# Biaxial strain in the (010) plane required for a given Fermi velocity of Fe2NiPt (Cmmm)

For Fe2NiPt (Cmmm), the biaxial strain in the (010) plane is varied until the Fermi velocity equals 3.91 ×10⁵ m/s within 0.01 ×10⁵ m/s. Each run uses PBEsol in VASP. The settings at which a run can be performed are -3, -2, -1 and 0 %, and no intermediate values are available.

The search starts at 0 %, which gives 4.18 ×10⁵ m/s. The first run used the outermost setting and gave a value that is too high. Only settings on one side remain, so the next run uses -1 %. It gives 4.16 ×10⁵ m/s. Still short of the target, so the setting is pushed further to -2 %. Result: 4.08 ×10⁵ m/s. Continuing in the same direction, the next run is at -3 %. It gives 3.91 ×10⁵ m/s. The value is within the tolerance. The search ends.

Below, the complete sequence of runs is given as a table, from first to last.

```json
[
  {"strain (%)": 0, "mean Fermi velocity (×10⁵ m/s)": 4.18},
  {"strain (%)": -1, "mean Fermi velocity (×10⁵ m/s)": 4.16},
  {"strain (%)": -2, "mean Fermi velocity (×10⁵ m/s)": 4.08},
  {"strain (%)": -3, "mean Fermi velocity (×10⁵ m/s)": 3.91}
]
```